Calculations with PET-OMat-S in UPET 0.3.1 are used to find the shear strain between [11-20] and [0001] that brings the mean nearest-neighbour distance of ZrN (NiAs type) to 2.2862 Å, within 0.0010 Å. Calculations are available only at the following settings: 0, +0.75, +1.5 and +2.25 %.

A first run is made at 0 %. It gives 2.3007 Å.

Because the first setting lay at the limit of the range and the value came out too high, only one side is left to search. The run at +1.5 % gives 2.2860 Å.

The result meets the target of 2.2862 Å within the tolerance, so no further run is needed. The search took two runs.

Interpolation between the runs places exactly 2.2862 Å at about +1.480 %.